Isotropic strain as a control on the volume per atom of SnTe (rock salt)

The task is to find the isotropic strain at which the volume per atom of SnTe (rock salt) reaches 32.8 Å³, within 0.1 Å³, using LDA calculations in the unnamed code. Runs are possible at 0, +2, +2.5 and +3 % only, so the answer has to be one of these settings.

A first run is made at 0 % and gives 30.3 Å³. So far the result is too low, and because a stretched lattice has more volume per atom, the search moves to +2 %. There the calculation gives 32.1 Å³.

The last two runs, joined by a straight line, point to about +2.78 %. The run is made at +3 %, the nearest available setting, with a result of 33.1 Å³. According to a straight line through the two latest runs, the target should be met near +2.70 %. The nearest setting, +2.5 %, gives 32.6 Å³. The search ends without a match. Settings +2.5 % and +3 % are neighbours and their results bracket 32.8 Å³, yet both fall outside the tolerance. Of the two, +2.5 % comes closest at 32.6 Å³. Linear interpolation puts the target at about +2.70 %.